The aim was to find the biaxial strain in its plane at which the minimum optical phonon frequency of MoSeS (single layer) reached 133.89 cm⁻¹, within 0.50 cm⁻¹. This was done with r2SCAN calculations in GPAW. Runs could be performed only at -2, -1, 0, +1 and +2 %.

The first run, at 0 %, gave 131.28 cm⁻¹. Too low a value had been obtained, and with only one run the direction was unclear. At -2 %, the second run gave 136.82 cm⁻¹. Drawing a straight line through the last two results placed the target near -0.9 %. The closest setting available was -1 %, and it gave 133.83 cm⁻¹. The search was therefore finished, having reached 133.89 cm⁻¹ within the tolerance.